There are 12 crystals that contain bismuth. We need one with a formation energy of -2.8081 eV/atom within 0.1000 eV/atom. Each candidate is run separately with MACE-MPA-0 in MACE.

The candidates and their volume per atom, as found in earlier calculations, are as follows.

```
candidate,volume per atom (Å³)
LaAl2BiO6 (P4_2/mcm),11.173
NbPb2BiO6 (Amm2),17.603
BaBiO3 (P2_1/c),17.189
Ge2BiSb3Te8 (Cm),30.893
SnPbBiP (R3m),34.325
Ge2Bi2Se5 (Cm),28.884
BiO2 (I4_1/amd),17.994
Ni6Sn2BiSb (Pmm2),16.323
K2AgBi (Cmcm),36.644
ScBiO3 (I4/mcm),13.416
InGeBiSe4 (I-4m2),26.729
YBiO3 (P-3m1),14.818
```

The choice follows a trend seen in earlier results. For crystals that contain bismuth, those with a larger volume per atom mostly have a higher formation energy.

First candidate: BaBiO3. Its formation energy is -1.9798 eV/atom. Too high. Next is a crystal with a smaller volume per atom: LaAl2BiO6, at 11.173 Å³. It gives -2.8240 eV/atom. This is the crystal that was looked for. The search ends after two runs.